## Shear strain between [110] and [001] as a means to set the minimum direct gap of ZnTe (zinc blende)

At which shear strain between [110] and [001] does the minimum direct gap of ZnTe (zinc blende) come to 2.111 eV, within 0.006 eV? This is answered with HSE06 in the unnamed code. The available runs are limited to 0, +1.2, +2.4 and +3.6 %.

At 0 %, the first run gives 2.155 eV. Too high a result at the end of the range leaves only one direction open. The first run gave such a result. The next run therefore uses +2.4 %. It yields 2.071 eV.

A linear estimate from the last two runs puts the target near +1.3 %. The closest available setting is +1.2 %, which gives 2.114 eV. This lies close enough to the target of 2.111 eV. The search stops after three runs.